Our aim is a mean nearest-neighbour distance of 2.1930 Å for Ta6CN5 (P2/m), within 0.0006 Å. The setting to vary is the pressure, and each run is a PBE calculation in SIESTA 5.4.2. Runs can be done at 0, 1.5, 3 and 6 GPa, but not at any setting in between or beyond.

The first run, at 3 GPa, gives 2.1916 Å. The current result is too low. Given that pressure usually brings the atoms closer together, the setting 0 GPa is the sensible next step, and it yields 2.1973 Å. With the target somewhere between the results at 0 GPa and 3 GPa, the next choice is 1.5 GPa. That gives 2.1947 Å. The target of 2.1930 Å sits between the results of two neighbouring settings, 1.5 GPa and 3 GPa, but neither result is close enough. 3 GPa is the nearer of the two, with 2.1916 Å. Joining the two results with a straight line gives an estimate of about 2.3 GPa.